Among 9 crystals that contain fluorine, which one reaches a volume per atom of 11.22 Å³, within 0.40 Å³? We calculate the volume per atom with SCAN in VASP, candidate by candidate.

The table gives the known mean atomic mass of each candidate:

```json
[
  {"candidate": "BaF2", "structure": "fluorite", "mean atomic mass (u)": 58.44},
  {"candidate": "RbZn2BO3F2", "structure": "R32", "mean atomic mass (u)": 34.78},
  {"candidate": "Cs2PtF6", "structure": "P-3m1", "mean atomic mass (u)": 63.88},
  {"candidate": "AgF", "structure": "rock salt", "mean atomic mass (u)": 63.43},
  {"candidate": "LaYF6", "structure": "P2/m", "mean atomic mass (u)": 42.73},
  {"candidate": "NbTeF2", "structure": "P4/mmm", "mean atomic mass (u)": 64.63},
  {"candidate": "GaF3", "structure": "R-3c", "mean atomic mass (u)": 31.68},
  {"candidate": "CsPbF3", "structure": "cubic perovskite", "mean atomic mass (u)": 79.42},
  {"candidate": "Ag2PtF6", "structure": "P-3m1", "mean atomic mass (u)": 58.31}
]
```

We know something from earlier results. In crystals that contain fluorine, the volume per atom is mostly larger when the mean atomic mass is higher. The search uses this.

The first candidate is Cs2PtF6. Its volume per atom comes out as 18.29 Å³. Too high. The next choice is RbZn2BO3F2, whose mean atomic mass is lower, at 34.78 u. Its result is 15.81 Å³. The last result is too high. So the next candidate has a lower mean atomic mass: GaF3, at 31.68 u. It gives 11.37 Å³. That crystal meets the target of 11.22 Å³. The search ends after three runs.